To settle which pressure yields a maximum zone-centre phonon frequency without LO shift of 275 cm⁻¹ for Co3Pt (Cu3Au type), within 2 cm⁻¹, a series of PBEsol calculations was run in GPAW. Runs are available at 0, 5, 10, 15 and 20 GPa and at no other settings.

The first run, at 0 GPa, gives 224 cm⁻¹. The search began at the edge of the range, where the result turned out too low. That narrowed the options to settings on one side only, and the following run, with 5 GPa, gives 237 cm⁻¹.

A linear estimate from the last two runs points to roughly 19.6 GPa, so the next run uses the nearest available setting, 20 GPa, and yields 274 cm⁻¹. This is within the tolerance of the target value, so no further runs are needed.